This brief looks among 11 crystals of space group Pmm2 for one with a mean nearest-neighbour distance of 2.8116 Å, with a tolerance of 0.0070 Å. Runs use EAM in LAMMPS 22 Jul 2025, one candidate at a time.

Known values of the mean atomic mass for the candidates:

```
candidate    mean atomic mass (u)
Co3NiPdPt                   89.50
Co6NiPd                     64.84
Co4NiCu5Pt2                 83.53
Cu4Ag3Pt                    96.61
Fe2Co3Ni                    57.86
FeCoNi2                     58.04
FeCo3Pt3Mo                 114.23
Co3Ni3Cu2                   60.00
Fe3Ni5                      57.62
Ag2AuPd                    129.78
Ni6PdPt                     81.71
```

Within crystals of space group Pmm2, earlier results link a higher mean atomic mass to a larger mean nearest-neighbour distance in most cases. I let this steer the search.

The first candidate is Co3NiPdPt, and its mean nearest-neighbour distance comes out as 2.5338 Å. Too low. I pick Ag2AuPd, with a higher mean atomic mass of 129.78 u, and get 2.8149 Å. This crystal fits the requirement. Search complete.